Search of films with (11-20) faces for a wanted ionisation energy

Calculations with WC in PySCF were used to find, among 11 films with (11-20) faces, one whose ionisation energy is 5.71 eV, within 0.03 eV. One candidate was calculated at a time. Structural relaxation had been carried out beforehand with PBE. Listed below is the band gap of each candidate, taken from earlier calculations.

```
candidate           crystal structure                    film  band gap (eV)
InP(11-20)                   wurtzite                   8.4 Å            1.4
Al2In2SbP3(11-20)                   –  8 Å, Sb at the surface            1.3
AlInP2(11-20)                     R3m                   8.1 Å            1.5
InBP2(11-20)                     P3m1                   3.7 Å            0.9
AlBAs2(11-20)                       –  9 Å, As at the surface            0.4
Cd2TeSe(11-20)                   P3m1                  11.3 Å            1.2
AlInSbP(11-20)                   P3m1                   8.5 Å            0.9
Hg2TeSe(11-20)                   P3m1                   4.6 Å            1.7
CsKBr2(11-20)                    R-3m                   5.0 Å            4.2
Al5B5As8P2(11-20)                   –   9 Å, P at the surface            0.3
Al5B5Sb2As8(11-20)                  –  9 Å, Sb at the surface            0.4
```

Among films with (11-20) faces, earlier results indicate that the ionisation energy is mostly higher where the band gap is larger. This served as a guide in the search. The first calculation was done for Al5B5As8P2(11-20) and gave an ionisation energy of 5.04 eV. Too low, so the search moved to a larger band gap, choosing Hg2TeSe(11-20) at 1.7 eV. It gave 5.35 eV. To bring the result up, CsKBr2(11-20) was taken next, as its band gap of 4.2 eV is larger. It gave 5.71 eV. The tolerance is met, so this is the crystal that was being looked for.